# Biaxial strain in its plane as a control on the work function of MoSe2 (single layer)

The question here concerns MoSe2 (single layer): for what biaxial strain in its plane is its work function equal to 5.21 eV, within 0.01 eV? I address it with PBE, as implemented in VASP. The available data are limited to the settings -1.5, 0, +1.5 and +3 %.

A first calculation at 0 % yields 5.11 eV. That is too low, but from one point alone I cannot tell which direction raises it. I therefore tried +1.5 % and obtained 5.20 eV. That is close enough to 5.21 eV, and the search is complete.